Objective: find the biaxial strain in the (001) plane at which the strain normal to the plane of FeB (Pnma) reaches −1.274 % within 0.100 %. Each run is a MACE-MPA-0 calculation in MACE. Runs are available only at the following settings: -2, -1, +1 and +2 %.

Starting at −1 %, the result is 0.716 %. Because a crystal that is stretched in a plane usually gets thinner across it, and the value obtained so far is too high, the search moves to +1 %. This run gives −0.692 %.

A straight line through the two most recent results crosses the target at approximately +1.8 %. Calculated at +2 %: −1.343 %. This value lies within the tolerance around the target of −1.274 %, so the search stops here.